The question here is at which biaxial strain in the (0001) plane the mean nearest-neighbour distance of Hf4Al3 (P6/mmm) reaches 2.790 Å, within 0.002 Å. We answer it with PBEsol calculations in VASP. Runs can only be done at the following settings: 0, +1.5, +3 and +4.5 %.

Our first run is at 0 %, with a result of 2.749 Å.

So far the result is too low. The physics helps here: stretching a crystal usually moves its atoms apart. Following that, we go to +1.5 %, which gives 2.766 Å.

The last two runs, joined by a straight line, point to about +3.6 %. So we take +3 %, the closest available setting, which gives 2.778 Å.

Drawing a straight line through the last two results puts the target near +4.5 %. We run the closest setting, +4.5 %, and get 2.791 Å.

This falls inside the tolerance, so the search is finished.